Which of 9 crystals that contain aluminium has an effective hole mass of 0.48 mₑ, within 0.04 mₑ? The effective hole mass is calculated with PBEsol in the unnamed plane-wave code, one candidate at a time. Earlier calculations already give the band gap of each candidate. The table below lists them.

\begin{tabular}{lrr}
\hline
candidate & structure & band gap (eV) \\
\hline
Al2GaIn3As3P3 & Cm & 0.5 \\
KNaAl2Te4 & I422 & 1.4 \\
AlGaIn2As3P & Cm & 0.4 \\
ScZn2Al2InO8 & C2/m & 2.7 \\
CaAlNO & Pmc2\_1 & 1.8 \\
Al2Ga4P3N3 & C222 & 0.9 \\
ScAl3Ga2N6 & C2/m & 2.9 \\
Al3In3Sb2As3P & P31m & 0.4 \\
Al5InP6 & C222 & 1.5 \\
\hline
\end{tabular}

For crystals that contain aluminium, the band gap and the effective hole mass tend to rise together. Earlier results show that a larger band gap mostly means a larger effective hole mass. The search follows that hint. First up is ScZn2Al2InO8, with a result of 1.52 mₑ. The result is too high. The next pick is Al2Ga4P3N3, with a smaller band gap of 0.9 eV. It returns 0.49 mₑ. That makes this crystal the answer. It took two runs to find it.